The work function across films that contain zinc and the search for a target value

Goal: a work function of 4.379 eV, within 0.070 eV, among 11 films that contain zinc. Method: PBE in VASP, applied to one candidate after another.

For each candidate, earlier calculations provide the mean nearest-neighbour distance. These values are collected below.

| candidate | crystal structure | film | mean nearest-neighbour distance (Å) |
|---|---|---|---|
| ZnPt(110) | P4/mmm | 14.2 Å | 2.6723 |
| Zn2GaNi3(110) | P4/mmm | 7.9 Å | 2.4525 |
| La3ZnAl2Ga3(100) | – | 13 Å, Zn at the surface | 2.8486 |
| ZnInNiSb(11-20) | P3m1 | 8.5 Å | 2.5517 |
| LaZn(110) | CsCl type | 13.3 Å | 3.1761 |
| Li2Zn(11-20) | R3m | 5.7 Å | 2.6265 |
| Mg3Zn2Cu3O8(100) | – | 8 Å, Cu at the surface | 2.0784 |
| Zn3Ag(11-20) | P-6m2 | 8.6 Å | 2.6422 |
| ScZn3(0001) | P6_3/mmc | 6.6 Å | 2.7648 |
| ZnIn2(101) | I4/mcm | 4.4 Å | 2.8277 |
| Ca2ZnPt(010) | Amm2 | 8.4 Å | 2.7347 |

We know something from earlier results. In films that contain zinc, the work function is mostly smaller when the mean nearest-neighbour distance is larger. The search uses this.

We calculate Ca2ZnPt(010) first. Its work function is 3.010 eV.

The result is too low. Mg3Zn2Cu3O8(100) has a smaller mean nearest-neighbour distance, namely 2.0784 Å. It comes out at 5.208 eV.

Drawing a straight line through the last two results gives about 2.3259 Å for the mean nearest-neighbour distance. Of those left, Zn2GaNi3(110) (2.4525 Å) is nearest: 4.642 eV.

The linear estimate from the last two results is a mean nearest-neighbour distance of about 2.6263 Å. Among the remaining candidates, Li2Zn(11-20) is nearest, with 2.6265 Å. The result is 2.929 eV.

Linear estimate from the last two results: mean nearest-neighbour distance about 2.4792 Å. Closest remaining candidate ZnInNiSb(11-20) (2.5517 Å) gives 4.382 eV.

This is the crystal we wanted. No further candidates are needed.